This page records a search for the shear strain ε_xy at which the energy above the undeformed crystal of Ag (fcc) comes to 1.4 meV/atom, with a tolerance of 0.2 meV/atom. All runs use r2SCAN in the unnamed plane-wave code. The set of possible runs is fixed: +0.29, +0.57, +0.86, +1.14, +1.43, +1.71 and +2 %.

Starting at +1.71 %, the result is 2.9 meV/atom. The current value is too high. It is known that the energy rises as the crystal is deformed further, so +0.86 % is the sensible next step. The run at +0.86 % gives 0.7 meV/atom. With the target bracketed by the runs at +0.86 % and +1.71 %, a run at +1.43 % in between follows. It gives 2.0 meV/atom. Since the results at +0.86 % and +1.43 % bracket the target, we try +1.14 %, which lies between them, and get 1.3 meV/atom. The result lies within the tolerance, which ends the search after four runs.